## Screening films with (110) faces by ionisation energy

Among 12 films with (110) faces, which one reaches an ionisation energy of 3.71 eV, within 0.06 eV? We calculate the ionisation energy with revPBE in GPAW 26.7.0, candidate by candidate. Structure relaxation was done separately, with PBEsol.

For each candidate, earlier calculations provide the band gap. These values are collected below.

| candidate | crystal structure | film | band gap (eV) |
|---|---|---|---|
| Zn2SeO(110) | – | 8 Å, O at the surface | 0.640 |
| GaP(110) | zinc blende | 5.8 Å | 0.434 |
| WSnTe2S2(110) | Imm2 | 5.4 Å | 0.543 |
| Cd2Ge2BiAs3(110) | – | 8 Å, Bi at the surface | 0.372 |
| ScInN2(110) | P4/mmm | 9.1 Å | 0.147 |
| AlN(110) | zinc blende | 10.8 Å | 2.660 |
| NiS2(110) | Pa-3 | 3.9 Å | 0.168 |
| AgGaS2(110) | I-42d | 6.0 Å | 1.897 |
| CsCl(110) | CsCl type | 11.5 Å | 4.415 |
| Zn2TeSe(110) | – | 8 Å, Te at the surface | 1.807 |
| ZnSe(110) | – | 8 Å, Se at the surface | 2.051 |
| CaYAsS(110) | P4/mmm | 5.7 Å | 0.753 |

Earlier results for films with (110) faces show a trend. Those with a larger band gap mostly have a higher ionisation energy. We use this to guide the choice.

We start with Zn2TeSe(110). The result is 4.94 eV. Above the target, so we move to a smaller band gap. ScInN2(110) (0.147 eV) yields 3.72 eV. This is the crystal we wanted. No further candidates are needed.